## The minimum direct gap of crystals of space group R-3m: a targeted search

We look for a crystal among 11 crystals of space group R-3m whose minimum direct gap is 0.978 eV, to within 0.100 eV. Each candidate is calculated separately with HSEsol, using VASP 6.6.1. The crystal structures had been relaxed with PBEsol before these calculations. Before the search, the mean atomic mass of each candidate is available. The values are these:

```
candidate,mean atomic mass (u)
LaSb5O12,52.21
Ca2PI,59.51
Zn2GaIn3O8,48.07
B6P,13.69
Li5NCl2,14.95
AgBiO2,87.21
Ba2AuClO2,89.85
SrCdF4,46.00
AgBiSe2,118.70
AgBiS2,95.24
Pb5Te4Se,162.54
```

Among crystals of space group R-3m, a higher mean atomic mass mostly goes with a smaller minimum direct gap, as earlier results show. We use this to choose which candidate to calculate. We start with Zn2GaIn3O8 and obtain a minimum direct gap of 3.015 eV. Since we are above the target, we move to a higher mean atomic mass. AgBiS2, at 95.24 u, gives 1.706 eV. Joining the two latest results by a straight line, we expect the target near a mean atomic mass of 121.47 u. We take AgBiSe2, whose mean atomic mass of 118.70 u is nearest, and obtain 1.230 eV. We are above the target and go to a higher mean atomic mass: the calculation for Pb5Te4Se, with a mean atomic mass of 162.54 u, yields 0.936 eV. The search is complete: this is the crystal we were after, found after four runs.